For ScAlO3 (R3c), the biaxial strain in the (0001) plane that gives a density of 3.925 g/cm³ within 0.008 g/cm³ is determined with PET-OMat-S, using UPET. No settings other than -1.6, -0.8, 0, +0.8 and +1.6 % can be used for runs.

The initial calculation is performed at 0 % and yields 3.969 g/cm³.

The value obtained so far is too high. Since stretching a crystal usually lowers its density, +1.6 % was run next, and 3.890 g/cm³ was obtained.

A straight-line estimate through the last two points gives about +0.89 %. The nearest available setting is +0.8 %, and it yields 3.928 g/cm³.

With this, 3.925 g/cm³ is reached within the tolerance, and no further setting is tried.